We search 9 crystals with the antifluorite structure for a mean nearest-neighbour distance of 1.99 Å, allowing 0.02 Å. One candidate at a time is calculated with PBE+D4 in CP2K. The mean atomic mass of each candidate is already known and is listed below.

| candidate | mean atomic mass (u) |
|---|---|
| Li2O | 10.0 |
| Li2Se | 31.0 |
| Cu2S | 53.1 |
| Cu2O | 47.7 |
| Ga2Au | 112.1 |
| Li2S | 15.3 |
| K2Te | 68.6 |
| Cu2Te | 84.9 |
| Li2Te | 47.2 |

Among crystals with the antifluorite structure, a higher mean atomic mass mostly goes with a larger mean nearest-neighbour distance, as earlier results show. The search uses this to pick candidates. First comes Li2S, whose mean nearest-neighbour distance is 2.44 Å. Above the target: the next choice is Li2O, with a lower mean atomic mass of 10.0 u, giving 1.99 Å. This crystal is the one sought, and the search ends.